At which strain along [010] under uniaxial stress does SnSeS (Cc) reach a uniaxial stress of 0.13 GPa, to within 0.01 GPa? This is settled by r2SCAN calculations run in VASP. Runs can be done at -1.6, -0.8, +0.8 and +1.6 % only.

At -0.8 %, the first calculation returns -0.05 GPa.
Because more stretching needs more tensile stress, a value that is too low means stepping toward +0.8 %. Result: 0.08 GPa.
From the last two runs, a linear estimate gives roughly +1.42 %. The closest setting that can be run is +1.6 %, and it yields 0.13 GPa.
Close enough to 0.13 GPa. Done after three runs.